For Al3SbAs2 (P3m1), the biaxial strain in the (10-10) plane giving a volume per atom of 25.51 Å³ within 0.03 Å³ is sought through r2SCAN calculations in VASP 6.6.1. Runs are available at 0, +0.5, +1 and +1.5 % and at no intermediate values.

At 0 %, the initial calculation yields 25.00 Å³. Physical reasoning sets the next step: stretching a crystal usually gives it more volume. As the value is too low, the search continues at +0.5 % and obtains 25.16 Å³. A straight line through the last two runs reaches the target near +1.59 %. The nearest available setting, +1.5 %, gives 25.51 Å³. The result agrees with the target of 25.51 Å³ within the tolerance, and the search is complete.